## Tuning the band gap of CsPbI3 (Pnma) through the share of Pb replaced by Sn

The band gap of CsPbI3 (Pnma) is to be brought to 2.502 eV, within 0.020 eV, by choosing the share of Pb replaced by Sn. Calculations use PBE in CP2K 2026.2. Only the settings 0, 25, 50, 75 and 100 % are available for calculation.

Starting at 100 %, the result is 2.079 eV.

At the starting setting, which lies at one end of the range, the value came out too low. All remaining candidates lie on one side of this setting. Of these, 75 % was run next. Its result is 2.092 eV.

A larger step in the same direction is needed. The run at 25 % gives 2.218 eV.

The last step went the right way but not far enough. The next run, further on at 0 %, gives 2.514 eV.

The target is met within the tolerance. The search ends with this run.

Interpolation between the runs puts exactly 2.502 eV at about 1.0 %.

The table below summarizes the runs described above in their original sequence.

\begin{tabular}{lr}
\hline
share replaced (\%) & band gap (eV) \\
\hline
100 & 2.079 \\
75 & 2.092 \\
25 & 2.218 \\
0 & 2.514 \\
\hline
\end{tabular}